We wanted to find the strain along [0001] under uniaxial stress at which HfN (NiAs type) had a maximum zone-centre phonon frequency without LO shift of 537.73 cm⁻¹, give or take 3.00 cm⁻¹. For that we ran MACE-MPA-0 in MACE. Only the settings 0, +1.2, +2.4 and +3.6 % are admissible for the calculations.

The first run, at 0 %, gave 578.38 cm⁻¹. That first run, at the outermost setting, gave a value that was too high. Nothing lay past it, so we went the other way to +2.4 %, and the result was 538.03 cm⁻¹. So we had hit the target within the tolerance and stopped.